# Search over biaxial strain in its plane for a set minimum direct gap of InGeBiTe4 (single layer)

The question is which biaxial strain in its plane brings the minimum direct gap of InGeBiTe4 (single layer) to 1.149 eV, within 0.004 eV. Calculations with GLLB-SC in GPAW 26.7.0 answer it. Before these calculations, each structure was relaxed with PBE. The set of possible settings is limited to -1, -0.5, 0, +0.5 and +1 %.

First setting: 0 %. Result: 1.157 eV. The result lies above the target. With one point, the trend is unknown. The next run, at +0.5 %, gives 1.177 eV.

That step led away from the target. A run on the other side, at -0.5 %, gives 1.139 eV. Settings -0.5 % and 0 % are neighbours. Their results enclose 1.149 eV. Neither is within the tolerance. The nearest result belongs to 0 %: 1.157 eV. A linear estimate gives about -0.22 %.

The table lists every run described above, in the order made.

```
strain (%)  minimum direct gap (eV)
0                             1.157
0.5                           1.177
-0.5                          1.139
```